For Li4MgGeO4 (C2/m), the question is which pressure yields a lattice parameter b of 3.0264 Å within 0.0060 Å. Calculations with PBEsol, carried out in VASP, provide the answer. It should be kept in mind that the calculations were restricted to 0, 2.5, 5 and 7.5 GPa.

At 7.5 GPa, the initial run returns 2.9003 Å. The current value is too low, and the physics offers a clear guide here: pressure usually shortens the lattice parameters. Following this, the search turns to 5 GPa, where the value is 2.9356 Å. A straight line through the last two runs reaches the target at about -1.4 GPa. The nearest available setting is 0 GPa, which gives 3.0234 Å. This meets the target of 3.0264 Å within the tolerance, which concludes the search after three runs.

All runs mentioned in this section appear in the table below, listed chronologically.

| pressure (GPa) | b (Å) |
|---|---|
| 7.5 | 2.9003 |
| 5 | 2.9356 |
| 0 | 3.0234 |